The question here is which of 9 crystals that contain aluminium has a degree of spin polarisation near the Fermi level of 53 % to within 2 %. We calculate the degree of spin polarisation near the Fermi level candidate by candidate with rev-vdW-DF2, using VASP.

For reference, the table below lists the volume per atom of each candidate, taken from earlier calculations.

| candidate | volume per atom (Å³) |
|---|---|
| TiAl3O6 (R3) | 9.2 |
| AlFeCl2O2 (Pmm2) | 15.4 |
| La2AlCoO6 (P4/mmm) | 10.9 |
| La2AlFeO6 (Pmmm) | 11.0 |
| Ti2AlFeO6 (Pmm2) | 11.2 |
| AlCo (R-3m) | 12.1 |
| AlFe3C (Pm-3m) | 10.4 |
| TiAlSb2O6 (Pmm2) | 12.4 |
| AlCo (Cm) | 11.9 |

Among crystals that contain aluminium, a larger volume per atom has mostly gone together with a lower degree of spin polarisation near the Fermi level in earlier results. This trend guides which candidate we try next. We begin with AlCo (R-3m), whose degree of spin polarisation near the Fermi level comes out at 23 %. The value lies below the target, so we move to AlFe3C, whose smaller volume per atom of 10.4 Å³ should help. It gives 54 %. The result falls within the tolerance, so this is the crystal the search was after.